Which biaxial strain in the (100) plane brings the mean nearest-neighbour distance of Ba2TiSnO6 (P4/mmm) to 2.176 Å? We accept results within 0.001 Å. Each run is done with VASP 6.6.1 at the PBEsol level. The list of possible settings is fixed: -0.8, 0, +0.8 and +1.6 %. Runs at other settings are not possible.

At 0 %, the first calculation gives 2.166 Å.

So far the result is too low. From physics, stretching a crystal usually moves its atoms apart. The next setting is chosen on the side this points to. +1.6 % gives 2.175 Å. This value is close enough to the target of 2.176 Å. The search took two runs.